To find a crystal with a band gap of 3.3 eV (within 0.1 eV) among 12 crystals of space group Pm that contain nitrogen, I ran r2SCAN calculations in VASP, one candidate after another. The structures had already been relaxed with PBE before any of these calculations.

Here are the candidates with their mean atomic mass, which we already know:

| candidate | mean atomic mass (u) |
|---|---|
| Hf4V2C3N3 | 74.49 |
| Sc4Ga3BN8 | 31.99 |
| Y3Sc4AlN8 | 36.60 |
| YScAl2N4 | 30.48 |
| Y3Sc4InN8 | 42.09 |
| Al2Ga2AsP2N | 43.04 |
| HfSi5N8 | 30.78 |
| In4As2PN | 81.76 |
| ScAl2GaN4 | 28.08 |
| SiGe3Sn2N8 | 42.53 |
| Y3Sc4GaN8 | 39.27 |
| AlB5Sb3N3 | 40.69 |

Past results for crystals of space group Pm that contain nitrogen show the mean atomic mass and band gap moving in opposite directions for the most part, with a higher mean atomic mass generally meaning a smaller band gap. That shaped the order of the search. The first candidate was Sc4Ga3BN8, with a band gap of 2.2 eV. Too low, so I moved to a crystal with a lower mean atomic mass, namely ScAl2GaN4 (28.08 u), which gave 3.3 eV. So this is the crystal in question, and the search ended after two runs.